Strain along [100] under uniaxial stress needed for a chosen transverse strain in TaNb3W4Mo4 (Cm)

The aim here is to find the strain along [100] under uniaxial stress at which TaNb3W4Mo4 (Cm) has a transverse strain of 0.99 %, to within 0.10 %. The runs were done with PBE in the unnamed code. Bear in mind that we can only look at -3, -1.5, +1.5 and +3 %, since those are the settings for which runs can be done here.

The first run, at +1.5 %, gives -0.46 %. The value so far is too low. Since a crystal that is stretched in one direction usually shrinks across it, the next setting to try is -1.5 %, which gives 0.48 %.

From the last two runs, a linear estimate places the target at about -3.1 %. At -3 %, the closest available setting, the result is 1.00 %. This is within the tolerance of the target, so the search stops here after three runs.